**MgZn7O8 (Cm): steering its density with the biaxial strain in the (100) plane**

For MgZn7O8 (Cm), the goal is a density of 5.278 g/cm³, with a tolerance of 0.007 g/cm³. The setting to vary is the biaxial strain in the (100) plane, and each run is a PBEsol calculation in VASP 6.6.1. The available runs cover -1.6, -0.8, 0, +0.8 and +1.6 % and nothing in between.

The first run, at 0 %, gives 5.339 g/cm³. So far the result is too high, and stretching a crystal usually lowers its density. That points the search toward +1.6 %, where the value becomes 5.274 g/cm³. With 5.274 g/cm³ at +1.6 %, the target is reached, after two runs.